**Finding the thickness of a film with (100) faces at which CuSe2 (Pnnm) has a given mean nearest-neighbour distance**

The task is to find the thickness of a film with (100) faces at which CuSe2 (Pnnm) has a mean nearest-neighbour distance of 2.3930 Å. A deviation of 0.0010 Å is allowed. Each run is a calculation with SevenNet-l3i5, done in SevenNet 0.13.0. The allowed settings are 5, 7.5, 9.9 and 12.4 Å. We cannot run a calculation at any other setting.

Start with 9.9 Å. The calculation returns 2.4056 Å.

This is too high. One run does not show which way to go. So a second run is made at 7.5 Å. It gives 2.3925 Å. This meets the target of 2.3930 Å within the tolerance. The search took two runs.